## Biaxial strain in the (0001) plane needed for a given volume per atom in SiC (P-6m2)

This search looks for the biaxial strain in the (0001) plane at which the volume per atom of SiC (P-6m2) comes to 14.4 Å³, to within 0.1 Å³. rev-vdW-DF2 calculations, run in VASP. The available settings are 0, +1.2, +2.4 and +3.6 %, and no others can be run.

Starting at 0 %: 13.8 Å³.

As stretching a crystal usually gives it more volume, a value that is too low calls for a step toward +2.4 %. That run gives 14.4 Å³. That meets the target of 14.4 Å³ within tolerance. Search closed after two runs.